Our aim is a crystal with an elastic constant C12 of 30.2 GPa, within 4.0 GPa, among 10 crystals that contain lead. We calculate candidates one after the other with r2SCAN+rVV10 in VASP. The table shows the mean nearest-neighbour distance of every candidate, taken from earlier calculations.

| candidate | mean nearest-neighbour distance (Å) |
|---|---|
| PbAs2O6 (P-31m) | 1.9173 |
| SnPbBr4 (R-3m) | 3.0125 |
| HgPbTe2 (P4/mmm) | 3.1448 |
| SnPbI4 (R-3m) | 3.2085 |
| SiPbC2 (P-6m2) | 1.9944 |
| SrTi2PbO6 (Fm-3m) | 2.1210 |
| PbS (rock salt) | 2.9656 |
| SnPb3O6 (R3) | 2.1325 |
| Sc3PbB (Pm-3m) | 2.5283 |
| PbSe (rock salt) | 3.0741 |

Among crystals that contain lead, a larger mean nearest-neighbour distance mostly goes with a lower elastic constant C12, according to earlier results. The search uses this to pick candidates.

1. Our first calculation, for PbAs2O6, yields an elastic constant C12 of 122.0 GPa.
2. We are above the target and move to a larger mean nearest-neighbour distance: PbS, at 2.9656 Å, yields 17.1 GPa.
3. Too low. We therefore turn to Sc3PbB, whose mean nearest-neighbour distance is smaller at 2.5283 Å, and obtain 27.5 GPa.

The result identifies this crystal as the one sought, which completes the search.